# Determination of the biaxial strain in its plane yielding a specified minimum direct gap for WMoTe4 (single layer)

Calculations with optB86b-vdW in VASP were used to find the biaxial strain in its plane at which WMoTe4 (single layer) attains a minimum direct gap of 1.075 eV, within 0.008 eV. No settings other than 0, +0.5, +1 and +2 % can be used in the calculations.

The calculation at 0 %, the first of the series, gave 1.119 eV. With the first run placed at the end of the range and its value found to be too high, the settings on one side were excluded. The calculation at +1 % followed and gave 1.038 eV.

According to a straight line through the two latest results, the target lies at about +0.54 %. At +0.5 %, the nearest possible setting, 1.079 eV was obtained. The target of 1.075 eV was thus met within the tolerance, and no further runs were made.

The calculations described above are collected in the table that follows, in the order in which they were made.

| strain (%) | minimum direct gap (eV) |
|---|---|
| 0 | 1.119 |
| 1 | 1.038 |
| 0.5 | 1.079 |